Using ABINIT with PBE, runs at several values of the biaxial strain in its plane are made until the minimum direct gap of TlI (single layer) is within 0.01 eV of 2.88 eV. Runs are available only at the following settings: 0, +1.5, +3 and +4.5 %.

At 0 %, the starting point, the result is 2.72 eV. A first run at the edge of the range gave too low a value. There is nothing further out to try, so the search moves inward to +1.5 %, which yields 2.82 eV. From a straight line through the two latest results, the target should be reached at roughly +2.4 %. At +3 %, the nearest setting available, the result is 2.88 eV. The result lies within the tolerance, and the search is finished.